Finding the biaxial strain in the (0001) plane that gives LaLuSO2 (P3m1) the density we want

This example shows how to search for the biaxial strain in the (0001) plane that brings the density of LaLuSO2 (P3m1) to 5.655 g/cm³, within 0.006 g/cm³. Each run is a PBE calculation in SIESTA 5.4.2. Runs are possible at -1.5, -0.75, 0, +0.75 and +1.5 %, and at no other settings in between or beyond these.

Our first calculation is at 0 %. The result is 5.686 g/cm³. At the moment the value is too high. It helps to recall that stretching a crystal usually lowers its density. Following this, we choose +1.5 %, and the result is 5.623 g/cm³. If we draw a straight line through the last two results, it meets the target at roughly +0.74 %. We therefore run at +0.75 %, the closest available setting, and get 5.656 g/cm³. That is close enough to the target of 5.655 g/cm³, and we can stop.

Here, in order, is the full list of runs that we have just worked through.

| strain (%) | density (g/cm³) |
|---|---|
| 0 | 5.686 |
| 1.5 | 5.623 |
| 0.75 | 5.656 |